Matching a chosen mean nearest-neighbour distance within a set of crystals that contain barium

We want to find, among 13 crystals that contain barium, one with a mean nearest-neighbour distance of 3.1249 Å give or take 0.0500 Å. Each candidate is calculated in turn using SIESTA 5.4.2 with WC.

We already have the mean atomic mass of all candidates. Here it is:

```
candidate,structure,mean atomic mass (u)
Ba2TiNbO6,Fm-3m,51.14
Ba2LaVO6,C2/m,56.05
BaSrCoNiO5,Pmmm,46.95
BaO,rock salt,76.66
BaPb3,R-3m,189.73
BaAu2O2,I4_1/amd,112.65
BaBiClO2,Cmcm,82.75
BaAgBi,P6_3/mmc,151.39
Ba3Ti2SnO9,P4/mmm,51.36
Ba2NbFeO6,P4/mmm,51.94
Ba2H3NO6,P-62m,32.31
BaIn3,Cu3Au type,120.45
BaCaSn2O6,Fm-3m,51.08
```

Among crystals that contain barium, a higher mean atomic mass has mostly gone with a larger mean nearest-neighbour distance in earlier results, and the search uses this to choose candidates.

We start with BaSrCoNiO5, which gives 2.0419 Å.

We need to go up, so we try BaAgBi, whose mean atomic mass of 151.39 u is higher. The calculation gives 3.1233 Å.

The result lies within the tolerance, which makes this crystal the answer.